Adjusting biaxial strain in the (001) plane to reach a target mean nearest-neighbour distance for ZrO2 (Pca2_1)

At which biaxial strain in the (001) plane does the mean nearest-neighbour distance of ZrO2 (Pca2_1) come to 2.0620 Å within 0.0007 Å? This was determined from a series of PBEsol calculations performed with the unnamed code. Runs are available at -1, -0.5, 0, +0.5 and +1 % and at no other settings.

At 0 %, the calculated value is 2.0656 Å. The current value is too high. As stretching a crystal usually moves its atoms apart, the appropriate next setting is -0.5 %, and this yields 2.0618 Å. This meets the target within the tolerance, and the search is therefore complete. Interpolation between the calculated points suggests that exactly 2.0620 Å corresponds to approximately -0.474 %.